## A target ionisation energy among films with (11-20) faces

The search looks among 13 films with (11-20) faces for one with an ionisation energy of 5.40 eV, within 0.08 eV. Each candidate is calculated in turn with PBEsol in GPAW.

The table lists the candidates with their band gap. The values come from earlier calculations.

```
candidate        crystal structure                    film  band gap (eV)
Mg2AsI(11-20)                  R3m                   8.8 Å           1.35
AlInTeC(11-20)                 R3m                   7.7 Å           0.96
NaSnN(11-20)                P6_3mc                   6.6 Å           0.78
AlBSbAs(11-20)                P3m1                   7.5 Å           0.22
CsKZn2P2(11-20)                  –  8 Å, Cs at the surface           1.25
ScAlP2(11-20)                 P3m1                   4.0 Å           1.72
MgZnO2(11-20)                  R3m                   4.9 Å           2.08
RbKCl2(11-20)                 R-3m                   4.5 Å           4.62
Ga2SbAs(11-20)                P3m1                   4.2 Å           1.47
GaAlSb2(11-20)                 R3m                  10.9 Å           0.45
InP(11-20)                wurtzite                   6.2 Å           1.20
Al2SbP(11-20)                 P3m1                  12.3 Å           0.81
AlGa2As3(11-20)               P3m1                   8.0 Å           0.97
```

Earlier results for films with (11-20) faces show that those with a larger band gap mostly have a higher ionisation energy. This trend guided the choice of candidates. First, MgZnO2(11-20) is tried. It gives an ionisation energy of 5.51 eV. The result is above the target. So the next candidate has a smaller band gap: ScAlP2(11-20), at 1.72 eV. It gives 5.35 eV. This is the crystal that was looked for. No further crystals were checked.